## Screening films that contain yttrium for a chosen ionisation energy

In this exercise, the ionisation energy of 10 films that contain yttrium is calculated candidate by candidate with PBE in CP2K, until one is found at 3.474 eV within 0.100 eV. Before these calculations, the structures were relaxed with a different method, PBEsol. We begin from the values of band gap found in earlier calculations, which are given for each candidate in the table.

```
candidate        crystal structure                    film  band gap (eV)
YScAl2N4(11-20)               R-3m                   4.7 Å           0.44
Y2Sc3N5(100)                     –  10 Å, Y at the surface           0.28
YGaO3(001)                    C2/m                  12.0 Å           1.90
YNbO4(010)                    C2/c                  10.9 Å           3.45
YAlN2(11-20)                  P3m1                   3.4 Å           1.78
YIn2Cu3O6(010)                C2/m                   5.1 Å           0.90
YSc3InN5(110)                 I4mm                   9.2 Å           0.73
YSc2In2N5(010)                Immm                   4.7 Å           1.00
Y2Si3N4O3(100)             P-42_1m                   3.8 Å           2.63
Y2ScInN4(11-20)               R-3m                   8.4 Å           0.60
```

The choice is guided by a tendency seen in earlier results for films that contain yttrium: a larger band gap mostly goes with a higher ionisation energy.

Starting with YIn2Cu3O6(010), we obtain 4.782 eV. Too high a value calls for a smaller band gap. The next candidate is YScAl2N4(11-20), at 0.44 eV, and it yields 3.498 eV. This meets the requirement, and the search is complete after two runs.